Selecting a crystal by minimum direct gap from crystals of four elements

Which of 13 crystals of four elements has a minimum direct gap of 2.49 eV, within 0.09 eV? The minimum direct gap is calculated with optB88-vdW in SIESTA, one candidate at a time.

The formation energy of each candidate is known from earlier calculations and is listed below.

\begin{tabular}{lr}
\hline
candidate & formation energy (eV/atom) \\
\hline
GeBiSbS4 (Cm) & -0.52 \\
YScIn2N4 (Pmm2) & -1.13 \\
Al2GaAsP2 (P3m1) & -0.60 \\
Zn2InPN4 (I-4) & -0.57 \\
AlGa3AsP3 (Cm) & -0.47 \\
GeBiSbTe4 (Cm) & -0.17 \\
AlGaInP3 (P3m1) & -0.42 \\
Zn2CdSe2S (I-4m2) & -0.76 \\
NaLiAl2S4 (C222\_1) & -1.47 \\
Ba2HfTiO6 (P4mm) & -3.70 \\
La2BeP2Te (P-6m2) & -1.01 \\
Ba2TiSnO6 (Fm-3m) & -3.01 \\
ScSbTe2Se (R3m) & -0.85 \\
\hline
\end{tabular}

Among crystals of four elements, a higher formation energy has mostly gone with a smaller minimum direct gap in earlier results, and the search uses this as a guide.

1. The calculation for AlGaInP3 comes first and yields 0.77 eV.
2. The value is too low. With a lower formation energy of -3.01 eV/atom, Ba2TiSnO6 is next and gives 2.45 eV.

This crystal meets the target of 2.49 eV within the tolerance and is the one that was looked for.